## Transverse speed of sound among crystals that contain zirconium

Among 10 crystals that contain zirconium, one is sought whose transverse speed of sound equals 2.2 km/s to within 0.1 km/s. Candidates are calculated in turn with PET-OMat-S, using UPET.

For each of the candidates, the mean nearest-neighbour distance is already known from previous calculations and is shown below.

| candidate | mean nearest-neighbour distance (Å) |
|---|---|
| Zr2Ta3N5 (I4/mmm) | 2.22 |
| Zr5TiN6 (C2/m) | 2.24 |
| ZrTaC (P3m1) | 2.24 |
| Zr2SiC3 (Cm) | 1.88 |
| Zr2Ti2CN3 (R3m) | 2.20 |
| ZrInAuPd (P4mm) | 2.90 |
| LuZrHf2 (Pmm2) | 3.18 |
| ZrNi2PdSi4 (Pm) | 2.38 |
| Zr2TiPtSi4 (Pm) | 2.54 |
| ZrNb3N4 (R-3m) | 2.24 |

The choice follows a trend seen in earlier results for crystals that contain zirconium, in which a larger mean nearest-neighbour distance mostly goes with a lower transverse speed of sound.

The first calculation concerns Zr2Ti2CN3, and the result is 4.8 km/s.

Being too high, this result points to a crystal with a larger mean nearest-neighbour distance. The choice falls on LuZrHf2 (3.18 Å), which yields 2.2 km/s.

Since this result is within the tolerance, the crystal in question is the one looked for.